The question addressed here is at which biaxial strain in the (001) plane the volume per atom of CsAlO2 (Fd-3m) equals 17.66 Å³ to within 0.02 Å³. Calculations with PBE in SIESTA 5.4.2 are used to answer it. The available runs are restricted to the settings -1, 0, +1 and +2 %.

The initial run is made at 0 % and gives 17.40 Å³.
As the current value is too low and stretching a crystal usually gives it more volume, the search moves to +1 %. The result there is 17.53 Å³.
A straight line through the last two runs reaches the target at about +2.0 %. The nearest available setting is +2 %, which gives 17.65 Å³.
With this result the target of 17.66 Å³ is met within the tolerance, and the search ends.

Listed in chronological order, the runs were as follows.

```
strain (%)  volume per atom (Å³)
0                          17.40
1                          17.53
2                          17.65
```